Screening crystals of space group P3 for a target minimum direct gap

Which of 11 crystals of space group P3 has a minimum direct gap of 6.41 eV, to within 0.20 eV? To answer this, candidates are calculated one after another with HSE06@PBE, using GPAW. The structures used here were relaxed beforehand with PBE. The search can draw on the mean atomic mass, which is known for each candidate and listed below.

| candidate | mean atomic mass (u) |
|---|---|
| SiGe2PbO8 | 42.4 |
| ZrSiGe2O8 | 32.7 |
| SiGe2SnO8 | 35.0 |
| Si2GeSnO8 | 31.3 |
| Si3Sn | 50.7 |
| Si2GeCO8 | 22.4 |
| Si3Ge | 39.2 |
| Si3C | 24.1 |
| Si3GeO8 | 23.7 |
| HfSi2SnO8 | 40.1 |
| Si9SnC2 | 33.0 |

Earlier results for crystals of space group P3 show that those with a higher mean atomic mass mostly have a smaller minimum direct gap, and this guides the choice of candidates. The search started from SiGe2SnO8, for which the calculated minimum direct gap is 4.86 eV. As the value is too low, the search moved to a lower mean atomic mass, taking ZrSiGe2O8 (32.7 u). The outcome was 5.45 eV. A straight line through the last two results places the target at a mean atomic mass of about 29.0 u. Of the remaining candidates, Si2GeSnO8 comes nearest, at 31.3 u, and it gave 4.58 eV. The outcome for Si2GeSnO8 departs from the rule of thumb, as it moved away from the target. This shows that mean atomic mass alone does not decide the matter. The search goes on. Since the value falls short of the target, the next candidate was chosen with a lower mean atomic mass. This is Si3GeO8, at 23.7 u, and the result was 6.35 eV. The result matches the target of 6.41 eV, so this is the crystal that was looked for.